Goal: find, among 10 crystals of space group Pm that contain sulfur, a crystal with a formation energy of −0.726 eV/atom, within 0.030 eV/atom. We run rev-vdW-DF2 in CP2K on one candidate at a time.

For each candidate, the volume per atom is already known from earlier calculations, as shown in the table.

| candidate | volume per atom (Å³) |
|---|---|
| LiAuH2S2 | 16.214 |
| NbW3S8 | 18.604 |
| Ge4Se3S | 23.661 |
| Mo4TeSe4S3 | 20.563 |
| WMo3Te7S | 25.842 |
| W3MoTe4S4 | 22.231 |
| W3MoTeSe3S4 | 20.062 |
| Mo4TeSe3S4 | 20.271 |
| WSn3Te7S | 31.225 |
| WMo3S8 | 18.384 |

So to pick the next candidate, we lean on what earlier results show for crystals of space group Pm that contain sulfur: those with a larger volume per atom mostly have a higher formation energy.

The first candidate is W3MoTe4S4, which gives −0.483 eV/atom. Since the result is above the target, we pick NbW3S8 with its smaller volume per atom of 18.604 Å³. That gives −0.906 eV/atom. Fitting a straight line through the last two results, we'd want a volume per atom of roughly 20.147 Å³. W3MoTeSe3S4 comes closest among the rest at 20.062 Å³. It gives −0.720 eV/atom. This one meets the target of −0.726 eV/atom within the tolerance, which makes it the crystal we were after.